Goal: which of 10 crystals that contain arsenic has an effective electron mass of 0.288 mₑ, within 0.050 mₑ? Effective electron mass calculated one candidate at a time, with PBE+D4 in CP2K. Crystal structures: relaxed with PBEsol first. The values here were calculated on those.

The table lists the minimum direct gap for each candidate. These values come from earlier calculations.

| candidate | structure | minimum direct gap (eV) |
|---|---|---|
| In3AsP2 | I-4m2 | 0.3 |
| Al4Ga4SbAs7 | Pm | 0.4 |
| AlGa3As3P | R3m | 1.0 |
| AlGa4As5 | I-4 | 0.7 |
| BaAlAsO3F2 | P-62c | 2.6 |
| Na3As2PBr2 | Fmm2 | 0.9 |
| AlGa4InAs2P4 | Cm | 1.2 |
| Al2Ga3As5 | R3m | 0.9 |
| Al3InAs3P | Pm | 1.3 |
| Al5Ga2InSb2As6 | Pm | 0.6 |

For crystals that contain arsenic, a larger minimum direct gap mostly goes with a larger effective electron mass. That is from earlier results. We use it to pick the next candidate. First calculation, AlGa4InAs2P4: 0.095 mₑ. This is below the target, so a crystal with a larger minimum direct gap is next: Al3InAs3P, with 1.3 eV. It gives 0.287 mₑ. This is the one. We stop here.